Goal: find the biaxial strain in the (100) plane at which the minimum direct gap of SnO2 (rutile) reaches 2.426 eV, within 0.020 eV. We run G0W0@PBEsol calculations in VASP 6.6.1. We take structures that were relaxed beforehand with r2SCAN, not with the method of these calculations. The setup allows runs at -0.75, 0, +0.75 and +1.5 % and at no other settings.

At 0 % the calculation returns 2.514 eV. That is too high, and one run does not show which way to go. A second run at +1.5 % gives 2.300 eV. The linear estimate from the last two runs points to +0.62 %. We run at +0.75 %, the closest setting we have, and get 2.423 eV. That is within the tolerance. The search takes three runs in total.